# Searching films that contain aluminium for a target electron affinity

The aim is an electron affinity of 3.5 eV (within 0.1 eV) among 10 films that contain aluminium. MS2 calculations in VASP treat one candidate at a time. The structures used here come from relaxations with PBEsol. From earlier calculations, the band gap of every candidate is already known and is given in the following table.

| candidate | crystal structure | film | band gap (eV) |
|---|---|---|---|
| Al2GaIn3As3P3(010) | Cm | 18.4 Å | 1.29 |
| Al2GaP2N(11-20) | P3m1 | 3.6 Å | 2.17 |
| AlAs(110) | zinc blende | 18.1 Å | 1.23 |
| Al2SbAs(11-20) | P3m1 | 10.4 Å | 1.28 |
| MgAlGaO4(11-20) | R3m | 4.7 Å | 3.09 |
| AlBBiAs(11-20) | R3m | 5.9 Å | 0.18 |
| AlGaInP3(11-20) | P3m1 | 5.9 Å | 0.75 |
| AlIn4AsP4(11-20) | R3m | 8.3 Å | 1.50 |
| AlGaO3(11-20) | R-3 | 9.8 Å | 2.59 |
| AlSb(11-20) | wurtzite | 10.9 Å | 1.35 |

Among films that contain aluminium, a larger band gap has mostly gone with a smaller electron affinity in earlier results. The choice of candidates follows this trend.

The first candidate, Al2GaIn3As3P3(010), gives an electron affinity of 4.1 eV.

Since the value is too high, AlGaO3(11-20) is tried next, having a larger band gap of 2.59 eV. It yields 4.6 eV.

This departure for AlGaO3(11-20) shows that band gap does not fully determine the outcome. We continue with the remaining candidates. A larger band gap is needed, and MgAlGaO4(11-20) (3.09 eV) is calculated next, returning 3.5 eV.

The result matches the target of 3.5 eV, so this crystal is the one sought.